Using GFN1-xTB in tblite, runs at several settings of biaxial strain in the (100) plane are made until the density of Ge3Sn (P-4m2) lies within 0.010 g/cm³ of 5.462 g/cm³. The setting must be one of -2, -1, 0, +1 and +2 %, as no other runs are possible.

The first run, at 0 %, gives 5.359 g/cm³.

So far the result is too low, and stretching a crystal usually lowers its density. This points to -2 % as the next setting. It gives 5.460 g/cm³. At -2 % the result is 5.460 g/cm³, which meets the target of 5.462 g/cm³. That took two runs in all.